We seek the biaxial strain in the (010) plane that brings the density of Sr2ScNbO6 (Amm2) to 5.065 g/cm³. The tolerance is 0.020 g/cm³. Calculations use MACE-MPA-0 in MACE. Calculations are available only at -3, -1.5, 0, +1.5 and +3 %.

Run one uses 0 % and gives 4.869 g/cm³. The value so far is too low. Since stretching a crystal usually lowers its density, the next run uses −1.5 %. It gives 4.965 g/cm³.

A straight line through the last two points meets the target near −3.1 %. We take −3 %, the nearest setting, which gives 5.057 g/cm³. The result lies within the tolerance. The search ends after three runs.